This entry searches 11 crystals that contain zinc for a band gap of 0.8 eV, allowing a deviation of 0.1 eV. Each candidate is calculated separately with PBEsol+D3 in GPAW. The crystal structures had previously been relaxed with r2SCAN, and these calculations were made on the relaxed structures. As a guide, the table below gives the mean atomic mass, which is known for every candidate:

```
candidate     structure  mean atomic mass (u)
Zn3P2              Ia-3                  51.6
ZnGeO3              R3c                  37.2
MgZn3Te2Se2        P3m1                  79.2
ZnBeS2              R3m                  34.6
ZnO           rock salt                  40.7
CaZn5O6            P3m1                  38.6
Zn3HgTe2Se2        P3m1                 101.2
ZnCd5Te4Se2        P3m1                 108.0
MgZnIn2Si2N6         P1                  38.3
Zn3CdTe2Se2        P3m1                  90.2
MgZnTe2             R3m                  86.2
```

The choice follows a trend seen in earlier results for crystals that contain zinc, in which a higher mean atomic mass mostly goes with a smaller band gap.

For Zn3CdTe2Se2, the first candidate, the calculation yields 0.0 eV. A lower mean atomic mass is called for, as the last value was too low. For Zn3P2, with a mean atomic mass of 51.6 u, the calculation gives 0.3 eV. Being too low, this result points to a crystal with a lower mean atomic mass. The choice falls on ZnBeS2 (34.6 u), which yields 2.7 eV. A straight line through the preceding two results points to a mean atomic mass of about 48.1 u. The candidate nearest this value is ZnO (40.7 u), for which 0.8 eV is obtained. The calculation for ZnO gives 0.8 eV, which satisfies the target of 0.8 eV. In all, four runs were made.